## Looking through crystals of four elements for a suitable elastic constant C12

The question here is which of 10 crystals of four elements has an elastic constant C12 of 280 GPa, within 9 GPa. The elastic constant C12 is calculated one candidate at a time with PET-OMat-S in UPET.

The table below lists the mean nearest-neighbour distance of each candidate, taken from earlier calculations.

| candidate | mean nearest-neighbour distance (Å) |
|---|---|
| Al2GaAs2N (P3m1) | 2.2033 |
| Sr4HgSnS6 (P-3m1) | 2.9610 |
| CoNiSi2Ge2 (R-3m) | 2.3655 |
| Hg2PdPt3Te6 (P-3m1) | 2.7049 |
| HfSiSn2O8 (I-4) | 1.8887 |
| ZrTi3Nb2N6 (P3m1) | 2.1665 |
| MnGa2SnO6 (P-6m2) | 2.0370 |
| FeCo3Ni3Pd (P4mm) | 2.5018 |
| RbKCd2F6 (Fm-3m) | 2.4286 |
| Mg2HgSeS2 (P3m1) | 2.5176 |

Among crystals of four elements, the elastic constant C12 has mostly been found to decrease as the mean nearest-neighbour distance becomes larger in earlier results, so this helped decide which candidate to try next. For the first candidate, FeCo3Ni3Pd, the calculated elastic constant C12 is 165 GPa. The result lies below the target, so Al2GaAs2N is tried next, as its mean nearest-neighbour distance is smaller (2.2033 Å). It gives 58 GPa. Against the rule of thumb, Al2GaAs2N gives a value further from the target. So the mean nearest-neighbour distance is only a rough guide, and more candidates are tried. Since the result is below the target, a crystal with a smaller mean nearest-neighbour distance is chosen next. This is HfSiSn2O8, whose mean nearest-neighbour distance is 1.8887 Å, and it gives 394 GPa. The last two results give a straight line. The target lies at a mean nearest-neighbour distance of about 1.9954 Å. Of the candidates left, MnGa2SnO6 is closest (2.0370 Å). It gives 276 GPa. With this value inside the tolerance, this crystal is the one that was looked for.